The aim is to find the strain along [100] under uniaxial stress at which the volume per atom of CdCu2SnTe4 (I-42m) comes to 30.16 Å³, within 0.02 Å³, using r2SCAN calculations in VASP 6.6.1. Calculations can be carried out only at the following settings: -1.5, 0, +1.5 and +3 %.

Starting at 0 %, the result is 30.26 Å³. So far the result is too high, and stretching a crystal usually gives it more volume. This points to -1.5 % as the next setting, which yields 30.15 Å³. This meets the target of 30.16 Å³ within the tolerance, and no further runs are needed after two runs. Between the runs, interpolation puts the point of exactly 30.16 Å³ at about -1.36 %.